### Adjustment of strain along [010] under uniaxial stress to obtain a given minimum direct gap in Mg5Zn2O7 (C2/m)

This section determines the strain along [010] under uniaxial stress at which the minimum direct gap of Mg5Zn2O7 (C2/m) reaches 5.32 eV, within 0.01 eV. The question is answered by calculations with HSE06@PBE in GPAW. Prior to these calculations, the structures were relaxed with r2SCAN. Calculations can be performed only at the following settings: 0, +1.5, +3 and +4.5 %.

A first calculation is carried out at 0 % and returns 5.41 eV.

A result above the target at the outermost setting leaves only one direction open for the search. The calculation proceeds to +3 %, which gives 5.24 eV.

A straight line fitted to the last two values meets the target at approximately +1.6 %. The run at +1.5 %, the setting closest to this estimate, returns 5.32 eV.

The target is thereby reached within the tolerance, and the search closes after three runs.